**Control of density in WMoSi4 (C2/m) by strain along [001] under uniaxial stress**

This section searches for the strain along [001] under uniaxial stress that gives WMoSi4 (C2/m) a density of 8.254 g/cm³, with a tolerance of 0.010 g/cm³. All runs use PBEsol, as implemented in VASP 6.6.1. Calculations are available only at -3, -1.5, 0, +1.5 and +3 %.

The first run, at 0 %, gives 8.139 g/cm³. The value so far is too low. Since stretching a crystal usually lowers its density, the next setting is -3 %, which gives 8.287 g/cm³. The runs at -3 % and 0 % lie on either side of the target. At -1.5 %, between them, the value is 8.214 g/cm³. The search ends without a match. Settings -3 % and -1.5 % are neighbours and bracket 8.254 g/cm³, yet both results fall outside the tolerance. The nearest result is 8.287 g/cm³, from -3 %, and a straight line between the two gives the target at roughly -2.3 %.

The table below lists all runs described above, in the order in which they were performed.

```
strain (%)  density (g/cm³)
0                     8.139
-3                    8.287
-1.5                  8.214
```